At which biaxial strain in the (0001) plane does the maximum atomic spin moment of YbMn2Sb2 (P-3m1) reach 4.071 μB, within 0.006 μB? Calculations with PBE in PySCF answer this. The geometry of each crystal was taken from a previous relaxation with PBEsol. Calculations can only be carried out at the following settings: -3, -2, -1 and 0 %.

The first run, at -2 %, gives 4.116 μB. Since the result is too high and one point alone does not give a direction, a second run follows at -1 %. The result is 4.159 μB.

A straight line through the last two runs reaches the target at about -3.0 %. The nearest available setting is -3 %, which gives 4.068 μB. Since this value lies within the tolerance, no further run is needed.

Every calculation mentioned above appears in the table below, listed in the order it was run.

| strain (%) | max. spin moment of an atom (μB) |
|---|---|
| -2 | 4.116 |
| -1 | 4.159 |
| -3 | 4.068 |